This page follows a search among 9 crystals of three elements for an effective electron mass of 0.40 mₑ, within 0.01 mₑ. Each candidate gets its own BLYP calculation in SIESTA 5.4.2. We take the structures from an earlier relaxation with r2SCAN. Earlier calculations give the band gap for every candidate, as the following table shows.

| candidate | structure | band gap (eV) |
|---|---|---|
| SiCO4 | P-3m1 | 1.9 |
| SnPbO3 | cubic perovskite | 1.1 |
| B2SbP | R3m | 0.6 |
| Al5GaN6 | P4/mmm | 2.6 |
| Mg2Zn3O5 | Imm2 | 1.9 |
| SnSiO4 | P-3m1 | 1.6 |
| Ga3In2N5 | R3m | 0.3 |
| SiGeO4 | P-3m1 | 3.7 |
| Ba2Bi2O5 | P2_1/c | 2.0 |

Earlier results for crystals of three elements show that those with a larger band gap mostly have a larger effective electron mass. We use this to guide the choice.

First comes SiCO4, with a result of 0.46 mₑ. Since the value is too high, we try SnSiO4, which has a smaller band gap (1.6 eV). It gives 0.44 mₑ. A straight line through the last two results puts the target at a band gap of about 1.0 eV. Of the crystals left, SnPbO3 comes nearest, with 1.1 eV. It gives 0.23 mₑ. This search finds no match. Going by the results and the rule that guides the search, the wanted band gap lies between 1.1 eV and 1.6 eV. None of the candidates we have not yet tried fall in that window. The best result remains SnSiO4's, at 0.44 mₑ.